Selecting among crystals that contain tin by density

Here the aim is to find, among 12 crystals that contain tin, one with a density of 8.49 g/cm³, within 0.10 g/cm³. The calculations use r2SCAN in the unnamed plane-wave code and cover one candidate at a time. The mean atomic mass is already known for all candidates. It is given in the table below.

```
candidate            mean atomic mass (u)
Zr2HfSnTe2O6 (Fmm2)                 69.24
GeSn2Te3Se (Cm)                    110.26
VSnO4 (Pmn2_1)                      38.94
SnPbC2 (P3m1)                       87.48
SiSn (rock salt)                    73.40
AgSn3 (P-3m1)                      116.00
SiSn7 (P3m1)                       107.38
SnC7 (P-43m)                        25.35
Ni2PdSn (Heusler)                   85.63
SrSnO3 (Cmcm)                       50.87
GeSn2Te2Se2 (C2/m)                 103.31
Li6WSnS8 (P-42m)                    37.54
```

Earlier results for crystals that contain tin show that those with a higher mean atomic mass mostly have a higher density. This guides the choice.

First, VSnO4 is calculated. The result is 5.36 g/cm³. This is too low. So the next candidate should have a higher mean atomic mass. It is SnPbC2, with a mean atomic mass of 87.48 u. It gives 8.42 g/cm³. The value is close enough to 8.49 g/cm³. This crystal is therefore the answer.